Among 14 crystals of space group P1 that contain phosphorus, a Debye temperature of 305 K, within 10 K, is sought. Each candidate is calculated in turn with PET-OMat-S in UPET. The candidates and their known mean atomic mass are as follows.

```
candidate       mean atomic mass (u)
Ta3Nb3P2N4                     78.30
In12BiSb2As3P6                 93.37
AlGa5As4P2                     61.44
AlGa3Sb2P6                     55.46
Ga4In2As3P3                    68.85
PtPb3P2                       146.44
ZnCdSn2As2P2                   78.38
Ga6As3PN2                      58.51
Al3Ga3AsP5                     43.33
Ta3Nb3P4N2                     81.12
Al6GaBP8                       30.64
AlGa3In4As4P4                  69.94
Al3GaIn4As4P4                  64.60
Al2In4As5P                     76.57
```

For crystals of space group P1 that contain phosphorus, earlier results link a higher mean atomic mass to a lower Debye temperature in most cases. The choice follows this rule.

The first candidate is Al3Ga3AsP5, with a Debye temperature of 444 K. This is too high, so the next candidate has a higher mean atomic mass: Al2In4As5P, with 76.57 u. It gives 281 K. Following a linear estimate, the target should lie at a mean atomic mass of about 71.68 u. No remaining crystal is closer to this than AlGa3In4As4P4, at 69.94 u. Its result is 307 K. This meets the target within the tolerance, so the search ends here with this crystal.